Screening films that contain magnesium for a target electron affinity

Candidates from 10 films that contain magnesium are calculated one by one with LDA in VASP until one has an electron affinity of 4.5 eV within 0.1 eV.

From earlier calculations, the candidates have the following band gaps.

| candidate | crystal structure | film | band gap (eV) |
|---|---|---|---|
| Mg3ZnS4(110) | P4/mmm | 5.1 Å | 1.960 |
| MgF2(001) | rutile | 6.0 Å | 6.243 |
| MgSe(001) | rock salt | 8.2 Å | 1.772 |
| MgCd2Sn3O9(0001) | – | 15 Å, Mg at the surface | 1.695 |
| MgO(001) | – | 8 Å, O at the surface | 3.724 |
| MgCd3O4(110) | – | 14 Å, Mg at the surface | 0.389 |
| Mg2ZnCdO4(11-20) | P3m1 | 6.6 Å | 1.770 |
| Mg4Se3S(11-20) | R3m | 6.2 Å | 2.618 |
| MgZn3O4(11-20) | P3m1 | 6.4 Å | 1.800 |
| Mg2SeS(11-20) | R3m | 6.1 Å | 2.701 |

Since earlier results for films that contain magnesium show that a larger band gap mostly goes with a smaller electron affinity, the choice follows this trend.

1. Mg3ZnS4(110) comes first and gives 3.7 eV.
2. Too low. The next candidate has a smaller band gap: MgCd3O4(110), at 0.389 eV, gives 5.0 eV.
3. Linearly, the last two results point to a band gap of about 0.993 eV. Among the remaining candidates, MgCd2Sn3O9(0001) (1.695 eV) is closest. It gives 4.7 eV.
4. Being too high, the result calls for a larger band gap. MgSe(001), with 1.772 eV, gives 3.8 eV.
5. This is too low, so a crystal with a smaller band gap follows: Mg2ZnCdO4(11-20) (1.770 eV), which gives 4.2 eV.

The search ended with no match. The guiding rule and the results so far place the band gap of the wanted crystal between 1.695 eV and 1.770 eV. No untried candidate lies in this interval. Closest result: MgCd2Sn3O9(0001), with 4.7 eV.